**Search among crystals of space group P3m1 that contain sulfur for a set band gap**

Which of these 8 crystals of space group P3m1 that contain sulfur has a band gap of 1.8 eV, within 0.1 eV? We calculate the band gap one candidate at a time, using revPBE in VASP 6.6.1.

The search starts from the known mean atomic mass of each crystal, listed here.

| candidate | mean atomic mass (u) |
|---|---|
| GePb2SeS2 | 105.02 |
| MgPb2SeS2 | 96.97 |
| SnPb2SeS2 | 112.70 |
| Zn5SnS6 | 53.16 |
| Zn5PbS6 | 60.54 |
| Zn5CdS6 | 52.64 |
| MgZn5S6 | 45.30 |
| Zn5HgS6 | 59.99 |

Earlier results for crystals of space group P3m1 that contain sulfur show that a higher mean atomic mass mostly goes with a smaller band gap. This guides the choice.

We start with MgPb2SeS2. Result: 0.7 eV.

Too low, so we look for a lower mean atomic mass. Zn5CdS6 has 52.64 u. It gives 1.6 eV.

Too low. Next is a crystal with a lower mean atomic mass: MgZn5S6, at 45.30 u. It gives 2.1 eV.

The search ends here without a match. The expected mean atomic mass lies between 45.30 u and 52.64 u. This follows from the data collected and the rule used to pick candidates. The untried candidates all lie outside this range. Zn5CdS6 came closest, with 1.6 eV.